### Finding the pressure that gives ZnO (wurtzite) the wanted maximum zone-centre phonon frequency without LO shift

For ZnO (wurtzite), I'm looking for the pressure that gives a maximum zone-centre phonon frequency without LO shift of 524 cm⁻¹ ± 3 cm⁻¹, using PET-OMAD-S in UPET 0.3.1. The runs are limited to the following settings: 0, 4, 8 and 12 GPa.

Starting point 8 GPa, result 565 cm⁻¹. The value is above the target, but one run says nothing about the slope. A second run at 12 GPa gives 581 cm⁻¹.

The last two runs, joined by a straight line, hit the target at roughly -2.2 GPa. 0 GPa is the nearest setting I can use, and it gives 524 cm⁻¹. Close enough to the target of 524 cm⁻¹. Done after three runs.